Finding a match in effective electron mass among crystals of four elements

The question is which of 8 crystals of four elements has an effective electron mass of 0.355 mₑ, within 0.040 mₑ. I calculated the effective electron mass with PBEsol in GPAW, one candidate at a time. Here is the band gap for each candidate, taken from earlier calculations:

| candidate | band gap (eV) |
|---|---|
| Y2ScInN4 (P4mm) | 0.3 |
| Mg2SiSnO6 (Cc) | 2.6 |
| BaZr2PbO6 (Cm) | 3.4 |
| Sr2MgB2Se6 (C2/m) | 1.0 |
| SiGeSnSe6 (P2) | 0.3 |
| YAlAg2H8 (I-4) | 0.4 |
| MgTi2GeO6 (R3) | 1.5 |
| HfSi2PbO8 (P3) | 1.9 |

For crystals of four elements, earlier results suggest that those with a larger band gap mostly have a larger effective electron mass too. That helps narrow down which candidate to try.

First up: Sr2MgB2Se6, with an effective electron mass of 0.579 mₑ.

Since the result is above the target, I picked a crystal with a smaller band gap, Y2ScInN4 with 0.3 eV, and got 0.212 mₑ.

The linear estimate from the last two results is a band gap of about 0.6 eV. YAlAg2H8 comes closest among those left, with 0.4 eV, and gives 0.335 mₑ.

This crystal fits 0.355 mₑ, which means the search is over after three runs.